The target is a mean nearest-neighbour distance of 3.5532 Å, within 0.0400 Å. There are 10 crystals of space group P4/mmm to choose from. Each is calculated in turn with r2SCAN in VASP.

The mean atomic mass is known for all candidates. It is listed below.

```
candidate	mean atomic mass (u)
Ti3CrN4	31.45
Li3La	39.93
SrPb	147.41
BaCaF4	42.23
NiPt	126.89
Sc2CuAu	87.61
CdCu	87.98
YMg2TaO6	41.45
HfNbPb2O6	78.18
LaGa5Co	78.07
```

Among crystals of space group P4/mmm, a higher mean atomic mass mostly goes with a larger mean nearest-neighbour distance. This follows from earlier results and guides the search.

For HfNbPb2O6, the first candidate, the calculated mean nearest-neighbour distance is 2.2010 Å. Too low. A crystal with a higher mean atomic mass is next. SrPb has 147.41 u and gives 3.5774 Å. This crystal meets the target. The search took two runs.